Which of these 13 crystals that contain oxygen has a maximum atomic spin moment of 1.55 μB, within 0.10 μB? I calculated the maximum atomic spin moment one candidate at a time with r2SCAN in GPAW. Earlier calculations give the mean nearest-neighbour distance of every candidate, listed below.

| candidate | structure | mean nearest-neighbour distance (Å) |
|---|---|---|
| V2Mn2O7 | C2/m | 1.7912 |
| Cr2O3 | R-3c | 1.9655 |
| FeCO3 | R-3c | 1.4573 |
| LaMnO3 | cubic perovskite | 2.1181 |
| Mg3NiO4 | Pm-3m | 2.0971 |
| TaVFe2O8 | Amm2 | 1.8023 |
| MnGeO3 | R3c | 1.9230 |
| MnFe2O4 | spinel | 1.9933 |
| NiO | CsCl type | 2.2434 |
| Sr2RuPbO6 | I4/m | 2.1166 |
| Ta2NiO6 | Cmmm | 1.9494 |
| KRu2BiO6 | Imm2 | 2.0665 |
| MgFe4NiO8 | R3m | 1.9606 |

Among crystals that contain oxygen, a larger mean nearest-neighbour distance has mostly gone with a smaller maximum atomic spin moment in earlier results, so the search uses that as a guide.

Candidate 1 is TaVFe2O8, with a maximum atomic spin moment of 4.11 μB. Too high. Going to a larger mean nearest-neighbour distance, I picked NiO (2.2434 Å), which gives 1.54 μB. That matches the target of 1.55 μB, and the search is done after two runs.